**Finding the share of Nb replaced by Ti that gives Nb3Al8 (C2/m) a set density**

Using VASP 6.6.1 with PBE, we change the share of Nb replaced by Ti for Nb3Al8 (C2/m) until its density lies within 0.060 g/cm³ of 3.398 g/cm³. Only 0, 33.3, 66.7 and 100 % are available as settings for the runs.

At 33.3 %, the first result is 4.194 g/cm³. Too high. With a single point the direction is unknown, so we try 66.7 %, which gives 3.790 g/cm³. A straight line through the last two results points to roughly 99 %. We take 100 %, the nearest setting available, and get 3.378 g/cm³. That meets the target 3.398 g/cm³ within the tolerance. Search complete after three runs.